## Selecting from point defects in crystals that contain carbon by substitution energy

Which of 11 point defects in crystals that contain carbon has a substitution energy of 0.8 eV, within 0.2 eV? The substitution energy is calculated with HSE06 in the unnamed plane-wave code, one candidate at a time. Earlier calculations give the change in volume per atom of each candidate:

```
candidate,crystal structure,defect,change in volume (%)
Nb2GaC,P6_3/mmc,"Si-doped, cell of 32 atoms",-0.596
AgBC4N4,P-43m,"P-doped, cell of 40 atoms",2.032
Si4GeC2,R3m,"Al-doped, cell of 42 atoms",-0.122
Ti8C5,R-3m,"Si-doped, cell of 26 atoms",3.881
Al6C3N2,R-3m,"Si-doped, cell of 44 atoms",3.388
Nb2WSi3C6,P3m1,"Sn-doped, cell of 48 atoms",4.261
Si2CN4,Aea2,"Sn-doped, cell of 28 atoms",-2.451
ZnCN2,I-42d,"Cd-doped, cell of 48 atoms",1.979
Ti5Al2C3,R-3m,"Si-doped, cell of 40 atoms",-0.885
Ti2GaC,P6_3/mmc,"N-doped, cell of 32 atoms",-0.732
Ti10Ga6C,P-31m,"Ge-doped, cell of 51 atoms",-0.187
```

In earlier results for point defects in crystals that contain carbon, change in volume per atom and substitution energy mostly rise together, a larger change in volume per atom coming with a higher substitution energy. The next candidate is chosen accordingly. The search starts with Ge-doped Ti10Ga6C: -0.8 eV. The value is too low, so Cd-doped ZnCN2 is tried next for its larger change in volume per atom of 1.979 %. It gives 0.8 eV. That meets the target of 0.8 eV, and the search stops after two runs.